### Finding the pressure that gives LiCl (wurtzite) a chosen minimum direct gap

Using WC in Elk 10.4.9, we vary the pressure for LiCl (wurtzite) until its minimum direct gap comes to 5.91 eV, within 0.02 eV. The crystal structures were relaxed beforehand with PBE. Only the settings 0, 1, 2, 3 and 4 GPa are available for runs.

The search begins with a run at 4 GPa, which gives 6.16 eV. Starting from an extreme setting gave a value that is too high. That leaves settings on one side only, and the next run, with 2 GPa, gives 5.99 eV.

A straight line through the two latest results hits the target at about 1.1 GPa. The closest setting is 1 GPa, with a result of 5.90 eV. That is close enough to the target of 5.91 eV, and the search stops.